Calculations with PBEsol in GPAW are used to find, among 11 films that contain tantalum, one whose density of states near the Fermi level is 1.0 states/eV per atom within 0.1 states/eV per atom. Candidates are taken one at a time. Earlier calculations provide the mean nearest-neighbour distance of every candidate, as listed in the following table.

| candidate | crystal structure | film | mean nearest-neighbour distance (Å) |
|---|---|---|---|
| Ta5Nb9Ag6(110) | – | 12 Å, Ag at the surface | 2.76 |
| TaWMoSi6(100) | Fmm2 | 6.8 Å | 2.56 |
| TaSiGe(0001) | P3_212 | 8.9 Å | 2.59 |
| TaNbAsP(100) | Imm2 | 10.1 Å | 2.49 |
| Ta3Nb3Si2C4(10-10) | – | 8 Å, Si at the surface | 2.25 |
| TiTaAl6(010) | C2/m | 5.7 Å | 2.69 |
| Ta2NbC3(10-10) | P-3m1 | 10.9 Å | 2.11 |
| Ta3Nb3Ge2C4(10-10) | – | 8 Å, Ge at the surface | 2.26 |
| TaSi2C3(11-20) | P3m1 | 8.5 Å | 1.80 |
| Zr2Ta3C5(110) | – | 8 Å, Zr at the surface | 2.05 |
| TaCo3(111) | Cu3Au type | 6.2 Å | 2.49 |

For films that contain tantalum, previous results indicate that the mean nearest-neighbour distance and the density of states near the Fermi level tend to rise together, a larger mean nearest-neighbour distance mostly accompanying a higher density of states near the Fermi level. The next candidate is chosen with this in mind.

Beginning with Zr2Ta3C5(110), the result is 0.2 states/eV per atom.

Too low, so the search moves to a larger mean nearest-neighbour distance. TaSiGe(0001), at 2.59 Å, yields 0.7 states/eV per atom.

The value is too low. A crystal with a larger mean nearest-neighbour distance is taken next, Ta5Nb9Ag6(110) (2.76 Å), and gives 1.0 states/eV per atom.

The crystal sought has therefore been found, after three runs.